Search among crystals of space group P-6m2 that contain oxygen for a given maximum zone-centre phonon frequency without LO shift

Among 10 crystals of space group P-6m2 that contain oxygen, one with a maximum zone-centre phonon frequency without LO shift of 697 cm⁻¹ (within 5 cm⁻¹) is sought. Candidates are calculated one after the other with MACE-MPA-0+D3(BJ) in MACE 0.3.16. The following table lists the previously calculated bulk modulus of each candidate.

| candidate | bulk modulus (GPa) |
|---|---|
| MgSc2SiO6 | 174 |
| Y2GaInO6 | 161 |
| Sc2CdSnO6 | 138 |
| Lu2ScAlO6 | 171 |
| Lu2GaInO6 | 163 |
| MgSc2SnO6 | 150 |
| Ga2InCuO4 | 144 |
| Lu2AlGaO6 | 172 |
| Lu2YGaO6 | 153 |
| Lu2ScGaO6 | 166 |

Previous results on crystals of space group P-6m2 that contain oxygen were used as a guide. For these, a higher bulk modulus has mostly been accompanied by a higher maximum zone-centre phonon frequency without LO shift. For Lu2ScAlO6, taken as the first candidate, 806 cm⁻¹ is obtained. Too high a value is obtained, so the search moves to a lower bulk modulus. Y2GaInO6, at 161 GPa, gives 700 cm⁻¹. This crystal is thus the one that was sought, found after two runs.